At which biaxial strain in the (0001) plane does the in-plane stress of ZnSiN2 (R3m) come to 8.8 GPa, within 0.9 GPa? Calculations with PET-OMat-S+D3(BJ) in UPET answer this. No values are stored for settings other than -2.4, -1.2, +1.2 and +2.4 %.

The first run, at +1.2 %, gives 4.4 GPa.

It is known that more stretching needs more tensile stress. With the current value too low, the next setting is +2.4 %, and it gives 8.4 GPa. This is within the tolerance, so the search ends here.